We want to find the biaxial strain in the (001) plane at which Sr2HfTiO6 (Fm-3m) has a mean nearest-neighbour distance of 2.1163 Å, give or take 0.0020 Å. To find it, we run PBEsol calculations in Quantum ESPRESSO. The available settings are limited to -2, -1, 0, +1 and +2 %.

We start at 0 % and get 2.1327 Å.
Our current value is too high, and stretching a crystal usually moves its atoms apart. The search therefore moves to −2 %, which gives 2.1020 Å.
A straight line through the last two runs reaches the target at about −1.1 %. The nearest setting available is −1 %, which gives 2.1173 Å.
This is close enough to the target, and no further runs are needed.

To close this part, the table below shows each of the runs in turn, in the order they were made.

| strain (%) | mean nearest-neighbour distance (Å) |
|---|---|
| 0 | 2.1327 |
| −2 | 2.1020 |
| −1 | 2.1173 |